Candidates from a set of 10 crystals of space group P3m1 that contain nitrogen are calculated one at a time with MACE-MPA-0 in MACE, until one shows an elastic constant C11 of 529 GPa within 20 GPa.

Earlier calculations provide the formation energy for every candidate, as the following table shows.

| candidate | formation energy (eV/atom) |
|---|---|
| GaIn2SbN4 | 0.13 |
| GaAlN2 | -0.99 |
| Ga2AsN | -0.14 |
| TaNb2CN2 | -0.76 |
| ZrNbN | -1.03 |
| Al4SbAsN2 | -0.54 |
| MgGeAsN | -0.40 |
| Al3AsPN | -0.57 |
| In6AsP2N3 | 0.05 |
| Ti2TaWN4 | -1.09 |

We rely on earlier results for crystals of space group P3m1 that contain nitrogen, in which a higher formation energy mostly accompanies a lower elastic constant C11, to select among the candidates.

A first calculation for In6AsP2N3 gives 117 GPa. Being below the target, this points to a crystal with a lower formation energy, and ZrNbN, at -1.03 eV/atom, yields 307 GPa. Since the result is too low, the next candidate has a lower formation energy. For Ti2TaWN4 (-1.09 eV/atom), we obtain 584 GPa. Search terminated without result. From the results so far and the search rule, the sought crystal should have a formation energy between -1.09 eV/atom and -1.03 eV/atom. None of the untried candidates falls in this interval. Closest value obtained: 584 GPa, for Ti2TaWN4.